**A search among crystals of space group P4/nmm for a given basal-plane thermal expansion coefficient at 300 K: progress report**

We are looking for a crystal among 9 crystals of space group P4/nmm whose basal-plane thermal expansion coefficient at 300 K is 25 ×10⁻⁶/K, to within 1 ×10⁻⁶/K. Each candidate is calculated with PET-OMAD-S in UPET, one after the other.

Below are the values of Debye temperature for all candidates, as obtained in earlier calculations.

```
candidate	elastic Debye temperature (K)
KZnSb	194
NaAlSi	387
RbLiS	280
CsLiSe	194
TiSiSe	499
HfSiS	426
ZrSiS	529
KLiS	355
NaMgAs	293
```

For crystals of space group P4/nmm, previous results suggest that the Debye temperature and the basal-plane thermal expansion coefficient at 300 K tend to move in opposite directions: a higher Debye temperature mostly means a smaller basal-plane thermal expansion coefficient at 300 K. The search makes use of this.

Our first calculation was for NaAlSi. Its basal-plane thermal expansion coefficient at 300 K is 17 ×10⁻⁶/K. The result is below the target, which points to a crystal with a lower Debye temperature. Next is NaMgAs (293 K), giving 37 ×10⁻⁶/K. A straight line through the last two results puts the target at a Debye temperature of about 349 K. Of the remaining candidates, KLiS (355 K) comes nearest, and it gives 29 ×10⁻⁶/K. After three runs, we stop here without a suitable crystal. To meet the target of 25 ×10⁻⁶/K, the Debye temperature should lie between 355 K and 387 K, as both our results and the search rule indicate. No remaining candidate has Debye temperature in that interval. The closest we came was KLiS, with 29 ×10⁻⁶/K.